Finding the biaxial strain in the (001) plane that gives BaSe (rock salt) a target volume per atom

This search asks which biaxial strain in the (001) plane gives BaSe (rock salt) a volume per atom of 35.30 Å³, within 0.09 Å³. The calculations are done with PBEsol in ABINIT. Runs can be done at -1.5, -0.75, 0, +0.75 and +1.5 %, but not at any setting in between or beyond.

Our starting point is −1.5 %, which gives 34.58 Å³. The value we have is too low, and we know that stretching a crystal usually gives it more volume. That points us to −0.75 %. This run gives 35.04 Å³. Drawing a straight line through the last two points puts the target near −0.33 %, so we run at 0 %, the closest setting available, and get 35.50 Å³. We stop here without a hit. The results for −0.75 % and 0 % bracket 35.30 Å³, and no setting lies between these two. Neither is within the tolerance. The closer one is 0 %, giving 35.50 Å³, and a straight-line estimate puts the target at about −0.33 %.